The question here is at which share of Sn replaced by Ge the mean nearest-neighbour distance of WSnO5 (Cm) reaches 1.89 Å, within 0.01 Å. We answer it with SevenNet-l3i5 calculations in SevenNet. Calculations are possible at 0, 33.3, 66.7 and 100 %, and at no other settings.

The first run, at 100 %, gives 1.86 Å.

With the first run at the end of the range already too low, every remaining candidate lies on one side. The workflow picks 66.7 % and obtains 1.89 Å. That is close enough to 1.89 Å, and the search ends after two runs.